The question is which of 11 crystals that contain fluorine has a band gap of 8.31 eV, within 0.20 eV. The band gap was calculated for one candidate at a time, with HSE06@PBE in GPAW. Before these calculations, the structures were relaxed with a different method, r2SCAN.

Below, the candidates are listed with their mean atomic mass, known in advance.

| candidate | structure | mean atomic mass (u) |
|---|---|---|
| RbNaF2 | P4/mmm | 36.61 |
| LiAsF6 | R-3 | 24.48 |
| RbCdCO3F | P-6m2 | 39.55 |
| YOF | half-Heusler | 41.30 |
| Ga4N3F3 | Cm | 37.79 |
| YF3 | ReO3 type | 36.48 |
| La2Y2N3F3 | Pm | 55.46 |
| InF3 | R-3c | 42.95 |
| CdF2 | rutile | 50.14 |
| Mg3HgF8 | P2/m | 35.46 |
| KNaBeF4 | P6_3 | 21.01 |

Among crystals that contain fluorine, a higher mean atomic mass has generally gone together with a smaller band gap in earlier results. The selection here is guided accordingly.

Starting with YOF, the result is 7.66 eV. Too low, so RbCdCO3F was next, as its mean atomic mass of 39.55 u is lower. The result was 3.51 eV. Contrary to the expected trend, RbCdCO3F took the result further from the target. The mean atomic mass alone does not decide the outcome. Since the result is below the target, I chose a crystal with a lower mean atomic mass, namely KNaBeF4 (21.01 u), which gave 8.45 eV. This is the crystal in question, and the search ends after three runs.